At which strain along [111] under uniaxial stress does the volume per atom of GaN (rock salt) reach 9.80 Å³, within 0.01 Å³? We answer this with PBE calculations in the unnamed plane-wave code. We can only run the calculation at the following settings: -0.8, 0, +0.8 and +1.6 %.

Our first calculation is at 0 %. It gives 9.72 Å³.

So far the result is too low. We know that stretching a crystal usually gives it more volume, and this tells us which side to move to. The next setting is +0.8 %, and it gives 9.78 Å³.

The direction was right, the step too short. At +1.6 %, further on, the result is 9.84 Å³.

The target of 9.80 Å³ falls between the results for +0.8 % and +1.6 %, but both miss it by more than the tolerance. Of the two, +0.8 % is closer, giving 9.78 Å³. Interpolating linearly between them, we would reach 9.80 Å³ at about +1.07 %.